We look for the biaxial strain in the (001) plane at which Al4As3P (Amm2) has a mean nearest-neighbour distance of 2.385 Å, within 0.001 Å, and run GFN1-xTB calculations in tblite to find it. A run is possible at -2.4, -1.6, -0.8 and 0 %, and at no setting in between or beyond.

At 0 %, the first calculation yields 2.390 Å.

The value so far is too high. Since stretching a crystal usually moves its atoms apart, the search moves to -0.8 %, which gives 2.385 Å.

That matches the target of 2.385 Å within the tolerance, and the search ends after two runs.